Among 9 crystals of space group Cc, a crystal with a band gap of 1.8 eV ± 0.1 eV is sought. Candidates are calculated one after another using VASP at the G0W0@PBE level. The crystal structures used here had previously been relaxed with PBEsol. The candidates and their previously known mean atomic masses are as follows.

| candidate | mean atomic mass (u) |
|---|---|
| TiGeN2O | 33 |
| SiGeN2O | 29 |
| Al3AsP2 | 36 |
| AlGa2N3 | 35 |
| Al2Se3 | 58 |
| Al2S3 | 30 |
| AlGaSe3 | 67 |
| Ga3As2P | 65 |
| Be3Te2S | 52 |

Among crystals of space group Cc, a higher mean atomic mass has mostly been found together with a smaller band gap in earlier results, and the search is guided accordingly.

1. Starting with AlGa2N3, a value of 3.8 eV was obtained.
2. To bring the value down, the search moved to a higher mean atomic mass: Be3Te2S, with 52 u, gave 2.8 eV.
3. As the last result is too high, Ga3As2P, with a higher mean atomic mass (65 u), was calculated next and gave 1.8 eV.

The target of 1.8 eV is thereby met within the tolerance, and this crystal is identified as the one sought.